This search concerns TaMoS4 (Pm): which biaxial strain in the (001) plane gives a volume per atom of 18.5 Å³, within 0.1 Å³? Each run is a PBE+D3(BJ) calculation in VASP. We can only run the calculations at -2.4, -1.2, 0, +1.2 and +2.4 %.

The first run, at 0 %, gives 17.8 Å³.

Our value is too low, and stretching a crystal usually gives it more volume. The search therefore moves to +1.2 %, where we get 18.1 Å³.

Following a straight line through the two latest results, the target should lie near +2.8 %. The run at +2.4 %, the nearest setting, gives 18.5 Å³.

The value lies within the tolerance of the target, so no further runs are needed.